# Target mean nearest-neighbour distance of NaScO2 (I4_1/amd): search over pressure

Sought: the pressure that gives NaScO2 (I4_1/amd) a mean nearest-neighbour distance of 2.122 Å, within 0.001 Å. All runs were made with SevenNet-l3i5 in SevenNet. No settings other than 0, 1.5, 3, 4.5 and 6 GPa were considered in the calculations.

The search is started at 0 GPa, where 2.133 Å is obtained. The next run used 1.5 GPa, which gave 2.127 Å. This setting was chosen on the side indicated by physics, since pressure usually brings the atoms closer together and the preceding value was too high. A linear estimate through the last two results gives about 2.7 GPa. The closest available setting, 3 GPa, is used next and yields 2.122 Å. The target 2.122 Å is thereby reached within the tolerance, and no further runs were made.